This search asks which of 8 crystals of the CdI2 type that contain selenium reaches a lattice parameter a of 3.4681 Å, within 0.0090 Å. We use PBE+D3(BJ) in GPAW and calculate one candidate at a time. We do not need to calculate the mean atomic mass, because it is already known for all candidates, and the table lists it.

```
candidate  mean atomic mass (u)
TaSe2                       113
RuSe2                        86
RhSe2                        87
SiSe2                        62
FeSe2                        71
VSe2                         70
SnSe2                        92
GeSe2                        77
```

Earlier results for crystals of the CdI2 type that contain selenium show that those with a higher mean atomic mass mostly have a larger lattice parameter a. We used this to guide our choice of candidates.

1. We begin the search with GeSe2 and obtain a lattice parameter a of 3.6003 Å.
2. That lies above the target, so we move to SiSe2, which has a lower mean atomic mass of 62 u. The calculation gives 3.4732 Å.

This crystal is therefore the one we set out to find, with 3.4681 Å as the target, and no further candidates needed checking.